This entry seeks the strain along [0001] under uniaxial stress at which GaAlN2 (P3m1) has a mean nearest-neighbour distance of 1.905 Å. A deviation of 0.001 Å is accepted. The runs use revPBE+D3(BJ) in Quantum ESPRESSO 7.5. Only the settings 0, +1, +2 and +3 % are available for runs.

The first run, at 0 %, gives 1.900 Å. The value so far is too low. It is known that stretching a crystal usually moves its atoms apart. The next setting is chosen on the side this points to. That setting is +2 %. It gives 1.911 Å. A straight line through the last two runs reaches the target at about +0.9 %. The nearest available setting is +1 %. It gives 1.905 Å. The tolerance is met. The search is complete after three runs.